The question is which biaxial strain in the (11-20) plane gives Cu (hcp) a maximum zone-centre phonon frequency without LO shift of 196.75 cm⁻¹, with a tolerance of 2.00 cm⁻¹. Runs with MEAM in LAMMPS 22 Jul 2025 settle it. Our calculations admit no settings other than 0, +1, +2 and +3 %.

At 0 %, the starting point, the calculation yields 219.42 cm⁻¹. An extreme setting starts the search, and its result exceeds the target. This leaves candidates on one side only. Among them, +1 % comes next and gives 208.17 cm⁻¹. A straight line through the two latest runs meets the target near +2.0 %. The closest setting on offer is +2 %. It returns 196.25 cm⁻¹. This meets the target 196.75 cm⁻¹ within the tolerance and ends the search after three runs.